Searching crystals that contain selenium for a chosen Fermi velocity

Let's find which of 12 crystals that contain selenium reaches a Fermi velocity of 4.3 ×10⁵ m/s, within 0.3 ×10⁵ m/s. The Fermi velocity of each candidate comes from PBE in SIESTA, one at a time. From earlier calculations, we already know the mean nearest-neighbour distance of each candidate:

```
candidate           mean nearest-neighbour distance (Å)
CoAuSe2 (R3m)                                     2.318
InSe (rock salt)                                  2.988
FeAuSe2 (R3m)                                     2.436
WSe3 (ReO3 type)                                  2.487
NiSe (NiAs type)                                  2.505
Ti2SeS (P-6m2)                                    2.528
AgSe (zinc blende)                                2.619
AlSnAsSe (P4/mmm)                                 2.850
Nb2SeS (P-6m2)                                    2.558
GaAuSe2 (R3m)                                     2.522
AlGeAsSe (P4/mmm)                                 2.733
CdNiSe2 (R3m)                                     2.469
```

Earlier results for crystals that contain selenium show that those with a larger mean nearest-neighbour distance mostly have a higher Fermi velocity. That gives us a way to choose the next candidate.

1. For the first run we take InSe and get 7.8 ×10⁵ m/s.
2. Too high. We go to a smaller mean nearest-neighbour distance and take AlGeAsSe, whose mean nearest-neighbour distance is 2.733 Å. That gives 9.7 ×10⁵ m/s.
3. Against what the rule of thumb suggests, AlGeAsSe takes us further from the target, which shows the mean nearest-neighbour distance isn't the whole story. Since that's too high, we look for a smaller mean nearest-neighbour distance. For CoAuSe2 the mean nearest-neighbour distance is 2.318 Å, and the result is 3.4 ×10⁵ m/s.
4. A linear estimate from the last two results points to a mean nearest-neighbour distance of roughly 2.377 Å. So we take FeAuSe2, whose mean nearest-neighbour distance is 2.436 Å, and get 2.0 ×10⁵ m/s.
5. The rule of thumb doesn't hold for FeAuSe2: the result got further from the target, so other things matter besides the mean nearest-neighbour distance. Since that's too low, we look for a larger mean nearest-neighbour distance. For AgSe the mean nearest-neighbour distance is 2.619 Å, and the result is 4.5 ×10⁵ m/s.

This result falls within the tolerance, which makes this crystal the one being looked for.